Here we're looking for the share of Cd replaced by Mn that gives CdTe (zinc blende) a maximum atomic spin moment of 4.535 μB, within 0.006 μB. The calculations are done with r2SCAN in the unnamed plane-wave code. Keep in mind that the choices are 25, 50, 75 and 100 %. We can't do a run at any other setting.

At 75 %, the result is 4.609 μB. The value is above the target, but one run doesn't tell us which way to move. At 50 % we get 4.572 μB. A straight line through the last two runs hits the target at about 25 %. The nearest setting we can use is 25 %, which gives 4.531 μB. This result meets the target within the tolerance, and with three runs made, we're finished.